Among 10 crystals with the cubic perovskite structure, we look for a lattice parameter a of 5.25 Å, within 0.04 Å, by computing one candidate at a time with PET-MAD-S 1.6 in UPET 0.3.1.

The candidates and their known mean atomic mass are as follows.

| candidate | mean atomic mass (u) |
|---|---|
| RbCdF3 | 51 |
| SrGeO3 | 42 |
| KHgCl3 | 69 |
| KWO3 | 54 |
| CaTiO3 | 27 |
| LiWO3 | 48 |
| SrZrO3 | 45 |
| CsPbF3 | 79 |
| ZnAgF3 | 46 |
| CaLiF3 | 21 |

In earlier results for crystals with the cubic perovskite structure, crystals with a higher mean atomic mass mostly show a larger lattice parameter a. The search relies on this trend. CaLiF3 comes first, with a calculated lattice parameter a of 3.70 Å. A higher mean atomic mass should raise the result, so we calculate KHgCl3, with 69 u, and find 5.27 Å. This crystal fulfils the criterion, which concludes the search.